At which biaxial strain in the (001) plane does the density of Co4NiRh (Cm) come to 9.569 g/cm³, within 0.010 g/cm³? Calculations with PET-OMat-S, run in UPET 0.3.1, are used to settle this. Calculations are limited to a fixed set of settings, namely 0, +1, +2 and +3 %.

The first run, at +1 %, gives 9.469 g/cm³.
The latest result is too low. The next setting is taken from the side indicated by the fact that stretching a crystal usually lowers its density, so the search proceeds to 0 %, where the value is 9.575 g/cm³.
With this, the target of 9.569 g/cm³ is met within the tolerance, and no further runs are needed.